Here the task is to pick, out of 12 crystals with the half-Heusler structure, one whose net spin moment per atom is 0.677 μB, within 0.050 μB. Each candidate is run separately with r2SCAN in GPAW.

Earlier calculations give the volume per atom of every candidate, listed below.

```
candidate  volume per atom (Å³)
CeCuBi                     25.3
NiCuPt                     14.7
VPtSi                      16.3
PdMoSi                     17.2
MnPtSb                     20.0
VNiSi                      13.6
MnClF                      16.2
NiMoSi                     14.5
MnAuSb                     22.2
TiCuMo                     17.9
CuClF                      14.3
HfCoSi                     16.0
```

Earlier results for crystals with the half-Heusler structure show that those with a larger volume per atom mostly have a larger net spin moment per atom, which helps guide the choice.

A first run on MnPtSb yields 1.382 μB. Since the result is above the target, I picked NiCuPt, with a smaller volume per atom of 14.7 Å³, and got 0.341 μB. The last two results, joined by a straight line, reach the target at a volume per atom of about 16.4 Å³. So next is VPtSi, with 16.3 Å³, giving 0.333 μB. Against expectation, VPtSi lands further from the target, which shows that volume per atom isn't the only factor. To bring the value up, TiCuMo is next, as its volume per atom is larger (17.9 Å³). The result is 1.000 μB. Drawing a straight line through the last two points, the target sits near a volume per atom of 17.1 Å³. The closest remaining candidate is PdMoSi at 17.2 Å³, which gives 0.665 μB. It falls within the tolerance, so the crystal has been found.